CuAgCl2 (P3m1): the pressure required for a specified band gap

Calculations with PBEsol in FLEUR were used to establish the pressure at which CuAgCl2 (P3m1) attained a band gap of 0.44 eV, with a tolerance of 0.01 eV. Prior to these calculations, the structures were relaxed with PBE. The grid of settings comprised 0, 2, 4 and 6 GPa only.

The first run, at 2 GPa, gave 0.28 eV. The value was too low. To establish which way to proceed, a second run was carried out at 4 GPa, with the result 0.36 eV. According to a linear estimate based on the last two runs, the target lay at about 6.0 GPa. The next run was therefore made at 6 GPa, giving 0.45 eV. The value was within the tolerance, and the search was complete after three runs.